Among 10 crystals of three elements, we are looking for one whose density is 5.060 g/cm³, to within 0.090 g/cm³. Each candidate is calculated in turn with rigid-ion Morse in LAMMPS. We already know the mean atomic mass of all candidates, as the following table shows.

| candidate | mean atomic mass (u) |
|---|---|
| Zr3GeO8 (R-3m) | 39.5 |
| MgZn3O4 (P-43m) | 35.6 |
| ZrGe3O8 (P2/c) | 36.4 |
| CaTiO3 (cubic perovskite) | 27.2 |
| BaZrO3 (I4/mcm) | 55.3 |
| Mg3ZnO4 (R-3m) | 25.3 |
| ZnSnO3 (Pnma) | 46.4 |
| Ca2GeO4 (I4/mmm) | 31.0 |
| GeSnO4 (P-6m2) | 42.6 |
| Zr3TiO8 (I-42m) | 37.5 |

Earlier results for crystals of three elements show that those with a higher mean atomic mass mostly have a higher density as well. We use this to guide the choice among the candidates. Starting with Ca2GeO4, we find a density of 4.383 g/cm³. We are too low, which points to a crystal with a higher mean atomic mass. With 35.6 u, MgZn3O4 fits, and it gives 5.017 g/cm³. So this crystal is the one we were searching for, and we can stop here.